Out of 11 crystals of 5 elements, we wanted the one whose effective electron mass is 0.57 mₑ, give or take 0.02 mₑ. Each candidate was calculated in turn with r2SCAN, using VASP.

From earlier calculations, the band gap of each candidate is already known:

| candidate | band gap (eV) |
|---|---|
| Mg2ZnCd2Hg3Te8 (Cm) | 0.9 |
| Ba2Sr2ZrHf3O12 (P-1) | 4.2 |
| AlGa3SbAsP2 (Pm) | 0.6 |
| Sc4AlGaIn2N8 (Fmm2) | 1.8 |
| Ba2Ca2BiAsS (I4mm) | 0.8 |
| ZrSi2SnSO7 (Cm) | 2.3 |
| Sn2Pb4Te4SeS (Cm) | 0.7 |
| BaSrZrSnO6 (F-43m) | 5.1 |
| Ba2SrHfTi2O9 (Cmmm) | 2.6 |
| Al3Ga2In3As2P6 (P1) | 1.5 |
| SnPbSb2Cl2O4 (Amm2) | 2.2 |

Among crystals of 5 elements, a larger band gap has mostly gone with a larger effective electron mass in earlier results. I used that to guide the choice.

The first candidate is Al3Ga2In3As2P6, and its effective electron mass comes out at 0.20 mₑ. This is less than the target, which points toward a larger band gap. Ba2Sr2ZrHf3O12, with 4.2 eV, gives 0.57 mₑ. This is close enough to the target of 0.57 mₑ, so the search ends here, after two runs.